The task: among 8 crystals that contain selenium, find one with an electronic permittivity of 5.07, give or take 0.03. Each candidate is calculated separately with HLE16, using VASP. Keep in mind that the geometries come from an earlier relaxation with r2SCAN. For each candidate, the minimum direct gap is known from earlier calculations and is shown in the table.

| candidate | structure | minimum direct gap (eV) |
|---|---|---|
| Zn3HgSeS3 | P3m1 | 2.072 |
| Mg3ZnSe4 | P-43m | 3.472 |
| BeSe | zinc blende | 5.042 |
| AlAgSe2 | I-42d | 2.493 |
| Zn3CdSeS3 | P3m1 | 2.789 |
| ZnSe | zinc blende | 2.620 |
| AlGaCu2Te2Se2 | C2 | 1.373 |
| LiGaSeS | I2_12_12_1 | 3.384 |

For crystals that contain selenium, earlier results show the minimum direct gap and the electronic permittivity mostly moving in opposite directions, so a larger minimum direct gap suggests a lower electronic permittivity. That guides our choice.

Starting with Mg3ZnSe4, we get 3.98. Since the result is too low, Zn3HgSeS3 comes next. Its minimum direct gap of 2.072 eV is smaller. The calculation gives 5.06. So this crystal is the one we were looking for.